Goal: find the biaxial strain in the (001) plane at which Al4N3F3 (C2) has a mean nearest-neighbour distance of 1.8816 Å (±0.0009 Å). All runs used PBE in SIESTA 5.4.2. Runs are only available at -2, -1, 0, +1 and +2 %.

I started at −1 % and got 1.8868 Å.
So far the result is too high. Because stretching a crystal usually moves its atoms apart, the setting moves to −2 %, which gives 1.8816 Å.
That is within the tolerance, so the search stops here.